Lattice parameter c of Rb4PCl (P-6m2) as a function of pressure

Goal: find the pressure at which the lattice parameter c of Rb4PCl (P-6m2) reaches 7.02 Å, within 0.02 Å. Calculations with PBEsol in Quantum ESPRESSO 7.5. Only 0, 0.5, 1 and 2 GPa are open for calculation.

At 0 GPa the result is 7.49 Å. As pressure usually shortens the lattice parameters, a value that is too high calls for a step toward 1 GPa. That run gives 7.19 Å.

Drawing a line through the last two results gives about 1.57 GPa. At 2 GPa the result is 7.01 Å. This is within tolerance of the target, so the search ends.